# Volume per atom of ZnS (zinc blende) as a function of share of S replaced by Se

The volume per atom of ZnS (zinc blende) was to be brought to 22.2 Å³, within 0.2 Å³, by choice of the share of S replaced by Se. The runs used Stillinger-Weber in LAMMPS. Runs were possible only at the following settings: 0, 25, 50, 75 and 100 %.

The run at 25 % came first and gave 20.8 Å³. Too low so far. One run alone could not show the direction, and a second was made at 0 %, with 19.7 Å³. A straight line through the last two runs reached the target at about 57 %. The nearest setting available, 50 %, gave 21.5 Å³. A linear estimate from the last two runs put the target at about 69 %. The run was made at 75 %, the nearest available, and gave 22.1 Å³. That met the target of 22.2 Å³ within the tolerance, so the search stopped.